A target maximum zone-centre phonon frequency without LO shift among elemental crystals

Out of 10 elemental crystals, one with a maximum zone-centre phonon frequency without LO shift of 504.21 cm⁻¹ is sought, within 5.00 cm⁻¹. Each candidate is calculated in turn with SCAN in VASP 6.6.1. The table below gives the mean nearest-neighbour distance of every candidate, taken from earlier calculations.

```
candidate	structure	mean nearest-neighbour distance (Å)
Ag	hcp	2.8901
Mg	hcp	3.1586
Sn	diamond	2.8394
Ge	diamond	2.4611
Se	P3_121	2.3782
Rh	hcp	2.6613
Ti	hcp	2.8568
Si	diamond	2.3491
Al	hcp	2.8000
Te	P3_121	2.8754
```

Previous results for elemental crystals suggest a link: a larger mean nearest-neighbour distance mostly comes with a lower maximum zone-centre phonon frequency without LO shift. The choice of candidates follows this.

1. For a start, Se is taken. Its maximum zone-centre phonon frequency without LO shift is 239.00 cm⁻¹.
2. That is too low, so the next candidate has a smaller mean nearest-neighbour distance: Si, with 2.3491 Å. It gives 502.74 cm⁻¹.

The target of 504.21 cm⁻¹ is met by Si, at 502.74 cm⁻¹. That took two runs.